Minimum direct gap across crystals of space group Imm2

The question is which of 9 crystals of space group Imm2 has a minimum direct gap of 0.56 eV, within 0.10 eV. I calculated the minimum direct gap for one candidate at a time, with r2SCAN in the unnamed code. I looked up the volume per atom for each candidate in earlier calculations. The table below lists them.

```
candidate    volume per atom (Å³)
Ga2Se2S                      24.3
Al3As2P                      22.1
Mg3SeS2                      23.8
LuYSc2O6                     12.4
HfSiGeSnO8                   10.4
Ga3As2P                      21.9
GeBi2Te2Se2                  32.1
In3As2P                      27.5
Zn3Hg2Se5                    25.2
```

The choice was guided by earlier results for crystals of space group Imm2. In those, a larger volume per atom mostly came with a smaller minimum direct gap.

The search began with GeBi2Te2Se2. That gives 0.26 eV.

The result is below the target. I moved to a crystal with a smaller volume per atom, In3As2P with 27.5 Å³. It comes out at 0.37 eV.

A straight line through the last two points suggests a volume per atom of about 19.6 Å³. So I took Ga3As2P, at 21.9 Å³, the closest remaining match. That gives 1.38 eV.

A straight line through the last two results puts the target at a volume per atom of about 26.4 Å³. Zn3Hg2Se5 comes nearest among those left, at 25.2 Å³. It gives 0.60 eV.

That matches the target of 0.56 eV. The search ends with this crystal, after four runs.